## Matching the lattice parameter a of In2O3 (R-3c) to a target through the share of In replaced by V

At which share of In replaced by V does the lattice parameter a of In2O3 (R-3c) reach 5.428 Å, within 0.020 Å? Calculations with PBEsol in VASP answer this. We can run at 0, 25, 50 and 75 % and at no other setting.

First result: 5.296 Å, at 50 %. That is too low, and one run does not show which way to go, so a second run follows at 75 %. It gives 5.128 Å. A linear estimate from the last two runs puts the target at about 30 %, so we run the closest setting, 25 %, and get 5.416 Å. The target, 5.428 Å, is met within tolerance, and the search ends.

The table lists every run above in order.

```
share replaced (%)  a (Å)
50                  5.296
75                  5.128
25                  5.416
```